# Looking for the right elastic constant C12 among crystals that contain silver

Among 11 crystals that contain silver, we calculate the elastic constant C12 of one candidate at a time with LDA in VASP, looking for one within 4 GPa of 104 GPa.

The table below collects the formation energy of each candidate, taken from earlier calculations.

\begin{tabular}{lrr}
\hline
candidate & structure & formation energy (eV/atom) \\
\hline
AlCuAg & half-Heusler & 0.082 \\
HfAg3C & Pm-3m & 0.877 \\
KAg2BN2 & I4/mmm & -0.047 \\
MnCoAgSn & F-43m & 0.271 \\
YInAg2Se4 & I-4 & -0.654 \\
CdAg & CsCl type & -0.075 \\
Li2AgSn & Heusler & -0.356 \\
InAgO & P4/mmm & -0.372 \\
AgInTe2 & I-42d & -0.208 \\
ScAg3C & Pm-3m & 0.550 \\
CoAgSb2 & P-3m1 & -0.093 \\
\hline
\end{tabular}

The choice is guided by a pattern seen earlier in crystals that contain silver. Those whose formation energy is higher mostly have a higher elastic constant C12.

MnCoAgSn goes first, and its elastic constant C12 comes out at 155 GPa.

That is too high, so the next pick has a lower formation energy: Li2AgSn, at -0.356 eV/atom. It gives 51 GPa.

A linear estimate from the last two results points to a formation energy near -0.036 eV/atom. Of those still untested, KAg2BN2 is closest at -0.047 eV/atom, and it comes out at 84 GPa.

The last two results, joined by a straight line, reach the target at a formation energy of about 0.140 eV/atom. Among the remaining crystals, AlCuAg is nearest with 0.082 eV/atom, giving 102 GPa.

This crystal fits the target of 104 GPa, and the search ends here.